At what thickness of a hydrogen-capped film with (001) faces does Ge (diamond) reach an electron affinity of 3.246 eV, within 0.030 eV? To find out, I run calculations with PBEsol in Quantum ESPRESSO. The setup allows runs at 4.3, 8.5, 12.8 and 17.1 Å, with no settings in between or beyond these.

The run at 17.1 Å comes out at 3.784 eV. The starting point was the extreme setting, and the value it produced was too high. Because no setting lies further out, the remaining candidates are all on one side. Running 12.8 Å gives 3.686 eV.

Still short of the target in the same direction. The run at 8.5 Å gives 3.562 eV. The value changed the right way but not enough, so I go on to 4.3 Å, which gives 3.246 eV. That is close enough to the target of 3.246 eV, and the search stops after four runs.